Matching a desired band gap within a set of crystals of space group F-43m

The task is to pick, from 14 crystals of space group F-43m, a crystal with a band gap of 1.14 eV within 0.20 eV. We calculate the band gap with HSE06@PBE in GPAW, one candidate at a time. The crystal structures had been relaxed beforehand with PBE. For each candidate, the mean atomic mass is known in advance, as listed here.

```
candidate   mean atomic mass (u)
Hf5SnN8                       80
BaCaLaAsO6                    49
K2MgSiO4                      24
MgGa4CdO8                     39
Zr5SiN8                       43
MgZnGa4O8                     35
LaMgTlMoO6                    56
MgZnAl4O8                     23
PtTeS                        118
K2MgSnO4                      36
MgZnIn4O8                     48
CsClO4                        39
BaSrMgWO6                     53
CaSO4                         23
```

Earlier results help here. Among crystals of space group F-43m, those whose mean atomic mass is higher mostly have a band gap that is smaller, and this guides the choice.

For Hf5SnN8, the first candidate, the result is 2.00 eV. The result is too high. Following the rule of thumb, we pick PtTeS, which has a higher mean atomic mass of 118 u, and obtain 1.04 eV. This is the crystal that was sought, so the search ends here.